Finding which of the 10 crystals of the CsCl type has a maximum zone-centre phonon frequency without LO shift of 211.0 cm⁻¹, within 5.0 cm⁻¹, meant calculating the candidates one after the other, which I did with PET-OMat-S in UPET 0.3.1.

The following table gives the bulk modulus of all the candidates, as found in earlier calculations.

| candidate | bulk modulus (GPa) |
|---|---|
| AlPt | 181.67 |
| ZrZn | 104.41 |
| ZnAg | 85.53 |
| RuSi | 248.54 |
| ZnCu | 114.72 |
| AlRh | 189.54 |
| AlRu | 194.89 |
| FeRu | 183.07 |
| ScAg | 76.94 |
| YAu | 81.58 |

Earlier results for crystals of the CsCl type show that those with a higher bulk modulus mostly have a higher maximum zone-centre phonon frequency without LO shift, and I used this to guide the choice.

I started with YAu, whose maximum zone-centre phonon frequency without LO shift came out at 94.9 cm⁻¹. That is too low, so next I took a crystal with a higher bulk modulus: AlRu, whose bulk modulus is 194.89 GPa. It gave 305.3 cm⁻¹. Being too high, the result pointed to a crystal with a lower bulk modulus. That was ZrZn, at 104.41 GPa, with a result of 172.3 cm⁻¹. On a straight line through the previous two points the target falls at a bulk modulus of about 130.74 GPa. Taking the nearest candidate left, ZnCu (114.72 GPa), gave 195.1 cm⁻¹. Being too low, the result pointed to a crystal with a higher bulk modulus. That was AlPt, at 181.67 GPa, with a result of 208.7 cm⁻¹. This is therefore the crystal the search was meant to find, reached after five runs.